To find the share of S replaced by Se at which TaCu3S4 (P-43m) attains a formation energy of -0.62 eV/atom, within 0.01 eV/atom, we performed a series of PBE calculations with VASP. Since runs are possible only at 0, 25, 50, 75 and 100 %, the answer is restricted to these values.

At 100 %, the initial run gives -0.52 eV/atom. With the first run at the edge of the range giving too high a value, the search could continue in one direction only, and the run at 50 % then gave -0.58 eV/atom. The straight line defined by the last two results crosses the target at approximately 17 %, so the next run was made at 25 %, the nearest available setting. It yields -0.60 eV/atom. Although the change went the right way, it was too small, and the next calculation was therefore made further on, at 0 %. It yields -0.62 eV/atom. This value lies within the tolerance, so the search was complete after four runs.

The runs described above are summarized in the following table in the sequence in which they were made.

| share replaced (%) | formation energy (eV/atom) |
|---|---|
| 100 | -0.52 |
| 50 | -0.58 |
| 25 | -0.60 |
| 0 | -0.62 |